Finding the biaxial strain in the (100) plane that gives MgZnO2 (Cm) its target volume per atom

Goal: find the biaxial strain in the (100) plane at which the volume per atom of MgZnO2 (Cm) reaches 11.92 Å³, within 0.01 Å³. We run PBEsol calculations in the unnamed plane-wave code. The setup allows runs at -1, 0, +1 and +2 % and at no other settings.

At 0 % the calculation returns 11.83 Å³. We know that stretching a crystal usually gives it more volume. With the value too low, the next setting is +1 %, and it returns 11.92 Å³. The result falls within the tolerance, and the search ends.